### Strain along [0001] under uniaxial stress as a control on the maximum zone-centre phonon frequency without LO shift of NiSb (NiAs type)

For NiSb (NiAs type), the question is which strain along [0001] under uniaxial stress yields a maximum zone-centre phonon frequency without LO shift of 283.6 cm⁻¹ within 2.0 cm⁻¹. Calculations with PBEsol, carried out in VASP, provide the answer. No settings other than -2, -1, 0, +1 and +2 % were considered in the runs.

Starting at 0 %, the result is 262.6 cm⁻¹.

That falls short of the target. To learn which way the value moves, a second run is made at −2 %, yielding 284.9 cm⁻¹.

That result is close enough to the target, so no further runs are needed. In total the search took two runs.

Interpolated between the runs, the setting for exactly 283.6 cm⁻¹ is about −1.88 %.